### Looking through crystals that contain magnesium for a crystal with a given band gap

Which of 13 crystals that contain magnesium has a band gap of 0.77 eV, within 0.10 eV? We calculate the band gap one candidate at a time with r2SCAN in VASP.

Earlier calculations give the mean nearest-neighbour distance of each candidate, listed below.

```
candidate	structure	mean nearest-neighbour distance (Å)
Mg4ZnCdTe6	Cm	2.75
MgAlAu2	P6_3/mmc	2.69
MgZn3Bi2S	P4/mmm	2.73
MgC2	P4_2/mnm	1.55
MgZnSn2As4	I-4	2.53
MgZn2TeSe2	P3m1	2.52
Sr2MgWO6	P4/mcc	2.07
MgSnPbS3	P3m1	2.79
Mg2TiO4	I-42d	1.87
MgZrS3	Cm	2.48
Mg3Ir	P6_3/mmc	2.66
Y2MgAg2Sn	P3m1	2.88
Li3MgTl4	P-4m2	3.02
```

Earlier results for crystals that contain magnesium show that those with a larger mean nearest-neighbour distance mostly have a smaller band gap. We use this to guide the choice. Our first calculation is for Sr2MgWO6, and it gives a band gap of 1.86 eV. We need to come down, so we try a larger mean nearest-neighbour distance: MgZrS3 at 2.48 Å, which gives 0.74 eV. This crystal is the one we were looking for, and the search stops here.